Searching crystals of two elements for a target band gap

We have 10 crystals of two elements and want one whose band gap is 2.69 eV, give or take 0.10 eV. We calculate the band gap for one candidate after another with HSE06 in VASP 6.6.1. Before these calculations, we relax the crystal structures with a different method, r2SCAN. Here is the mean atomic mass for all the candidates, known before we begin:

```
candidate  structure  mean atomic mass (u)
GeTe       rock salt                   100
Ba2N            R-3m                    96
AsF3           Fm-3m                    33
AuPd            R-3m                   152
BaSi2      CdI2 type                    64
PdO         P4_2/mmc                    61
SnO2        P4_2/nmc                    50
In3Fe       P4_2/mnm                   100
Ta2S5           Cmmm                    75
BaMg2       P6_3/mmc                    62
```

We lean on a trend from earlier results. In crystals of two elements, the ones with a higher mean atomic mass mostly show a smaller band gap, and that tells us where to look. The first candidate is In3Fe, which gives 0.55 eV. The result is below the target, so we go for a lower mean atomic mass. With SnO2, at 50 u, we get 2.63 eV. So this is the crystal we are looking for, and we stop after two runs.